This search identifies, among 11 films with (11-20) faces, a crystal whose electron affinity equals 0.914 eV within 0.100 eV, calculating one candidate at a time (HSE06@PBE, GPAW 26.7.0). The calculations use structures previously relaxed with PBE.

Previously calculated band gaps of the candidates are given below.

```
candidate        crystal structure    film  band gap (eV)
InGaZnO4(11-20)                R3m   6.7 Å          3.057
Ca2NF(11-20)                  R-3m   5.3 Å          1.233
Cs3HBr2(11-20)               P-6m2   4.9 Å          3.573
BiSb(11-20)                    R3m   6.7 Å          0.491
MgBe3O4(11-20)                P3m1   5.7 Å          5.746
BaSrF4(11-20)                 R-3m   4.3 Å          7.723
YBiO3(11-20)                  P3m1   5.6 Å          3.495
NaLaSeO(11-20)                 R3m   6.0 Å          2.642
MgZnSeS(11-20)                P3m1   6.1 Å          3.616
ZnGeO3(11-20)                  R3c  10.2 Å          2.664
Al2CO(11-20)                 P-6m2   8.7 Å          3.185
```

Earlier results for films with (11-20) faces show that a larger band gap mostly goes with a smaller electron affinity, which guides the choice.

YBiO3(11-20) is tried first, with an electron affinity of 1.618 eV. Too high. A larger band gap is needed, so MgZnSeS(11-20) (band gap 3.616 eV) is calculated, giving 3.109 eV. Contrary to the rule of thumb, MgZnSeS(11-20) moved the result away from the target. The band gap alone does not decide, and the search goes on. Since the value lies above the target, we turn to MgBe3O4(11-20), whose band gap is larger at 5.746 eV. It gives 1.816 eV. A straight line through the last two results puts the target at a band gap of about 7.232 eV. Of the remaining candidates, BaSrF4(11-20) (7.723 eV) comes nearest and gives 0.962 eV. This crystal fulfils the requirement, and the search is complete after four runs.